The task was to determine at which biaxial strain in the (001) plane VPt2Se6 (C2/m) has a maximum atomic spin moment of 1.443 μB to within 0.009 μB. I answered it with PBE+rVV10L runs in VASP. All structures used here had first been relaxed with PBE+D3(BJ). Calculations can be carried out at -4.5, -3, -1.5 and 0 % and at no other setting.

Starting point: 0 %, result 1.463 μB.

I started at the end of the available range and got a value that was too high. That leaves only the settings on one side, and I continued with −1.5 %, which gave 1.419 μB.

This search stops without a setting that meets the tolerance. The target of 1.443 μB falls between the results of the adjacent settings −1.5 % and 0 %, and neither is close enough. The best available is 0 %, which gave 1.463 μB. A linear estimate between them places the target at about −0.7 %.